We want to find the biaxial strain in the (001) plane that brings the maximum zone-centre phonon frequency without LO shift of CsPH2O4 (P2_1) to 2429.19 cm⁻¹, within 10.00 cm⁻¹. The maximum zone-centre phonon frequency without LO shift is calculated with PBEsol, using the unnamed code. Only the settings -2.4, -1.6, -0.8 and 0 % can be used for the calculations.

The search begins at 0 %. The result is 2526.68 cm⁻¹. The starting setting sat at the edge of what is available, and the value it produced is too high. That leaves only settings on one side. Running −1.6 % next gives 2395.49 cm⁻¹. The target lies between the results at −1.6 % and 0 %, so the next run is at −0.8 %, between them. It gives 2464.37 cm⁻¹. The search ends without a setting inside the tolerance. Settings −1.6 % and −0.8 % are neighbours, and their results bracket 2429.19 cm⁻¹ without either falling within range. Of the two, −1.6 % comes closest with 2395.49 cm⁻¹. Interpolating linearly between them puts the target at about −1.21 %.